The biaxial strain in the (001) plane that gives Ta2CrC3 (Immm) a chosen density

For Ta2CrC3 (Immm), the density depends on biaxial strain in the (001) plane. The aim is a value of 11.915 g/cm³, within 0.030 g/cm³. The calculations are done with PBEsol in VASP. The settings at which a calculation may be performed are restricted to -2, -1, 0, +1 and +2 %.

Start at +2 %. The result is 11.751 g/cm³. So far the result was too low. It is known that stretching a crystal usually lowers its density. That pointed to 0 % as the next setting. The run gave 12.053 g/cm³. Draw a straight line through the last two results. It meets the target near +0.9 %. The closest setting is +1 %, which gives 11.901 g/cm³. This result is within the tolerance. In total the search used three runs.